The search looked for a Debye temperature of 357.9 K, within 20.0 K, among 13 crystals of space group P4/mmm. Each candidate was calculated in turn in UPET 0.3.1 at the PET-OMat-S level. Below, each candidate is listed with its mean nearest-neighbour distance, taken from earlier calculations.

\begin{tabular}{lr}
\hline
candidate & mean nearest-neighbour distance (Å) \\
\hline
TiNb2N3 & 2.168 \\
ScAl2GaN4 & 2.054 \\
Ba2ScTaO6 & 2.190 \\
FePd6Sb & 2.763 \\
HfTiC2 & 2.247 \\
Fe3Co2Pt & 2.494 \\
MnFe6Pt & 2.478 \\
HfVN2 & 2.184 \\
NaLaSn2S6 & 2.718 \\
NdSn2Pb & 3.417 \\
Ca2TiMnO6 & 2.062 \\
TaRhRu2 & 2.746 \\
Ti2CoW & 2.651 \\
\hline
\end{tabular}

For crystals of space group P4/mmm, earlier results indicated that the Debye temperature was mostly lower where the mean nearest-neighbour distance was larger. This rule guided the search. The search began with Ca2TiMnO6, which gave 738.0 K. A candidate with a larger mean nearest-neighbour distance was needed because the result was too high. FePd6Sb, with 2.763 Å, gave 287.8 K. Taking a linear estimate through the two latest results, the target corresponded to a mean nearest-neighbour distance of about 2.654 Å. Ti2CoW came nearest with 2.651 Å and gave 344.0 K. The crystal therefore met the requirement, and the search stopped here.